Among 11 crystals that contain oxygen, one with a density of states near the Fermi level of 0.530 states/eV per atom (within 0.020 states/eV per atom) is sought. Candidates are calculated one after the other with rev-vdW-DF2 in VASP 6.6.1. The crystal structures had been relaxed beforehand with PBE, a different method from the one used here. For each candidate, the mean atomic mass is already available:

<table>
<tr><th>candidate</th><th>structure</th><th>mean atomic mass (u)</th></tr>
<tr><td>Y2BiO2</td><td>I4/mmm</td><td>84</td></tr>
<tr><td>BaReO3</td><td>P6_3/mmc</td><td>74</td></tr>
<tr><td>NbMoO5</td><td>Amm2</td><td>38</td></tr>
<tr><td>SrRuO3</td><td>I4/mcm</td><td>47</td></tr>
<tr><td>ZnCuPb2O4</td><td>P4/mmm</td><td>76</td></tr>
<tr><td>CdCuPb2O4</td><td>P4/mmm</td><td>82</td></tr>
<tr><td>Sr2TiRuO6</td><td>I4/m</td><td>42</td></tr>
<tr><td>MgCuPb2O4</td><td>P4/mmm</td><td>71</td></tr>
<tr><td>HfNb2O6</td><td>C222</td><td>51</td></tr>
<tr><td>Bi4SbBrO4</td><td>C2/m</td><td>110</td></tr>
<tr><td>VO2</td><td>P4_2/mnm</td><td>28</td></tr>
</table>

Previous results on crystals that contain oxygen were used as a guide. For these, a higher mean atomic mass has mostly been accompanied by a lower density of states near the Fermi level.

The search begins with BaReO3. Its density of states near the Fermi level comes out as 0.489 states/eV per atom.

Too low a value is obtained, so the search moves to a lower mean atomic mass. MgCuPb2O4, at 71 u, gives 0.129 states/eV per atom.

Against expectation from mean atomic mass, the result for MgCuPb2O4 is further off. Thus mean atomic mass is not all that counts, and the search proceeds. To bring the result up, VO2 was tried, having a lower mean atomic mass of 28 u. It gives 0.530 states/eV per atom.

With the target of 0.530 states/eV per atom matched within tolerance, the search ends at this crystal after three runs.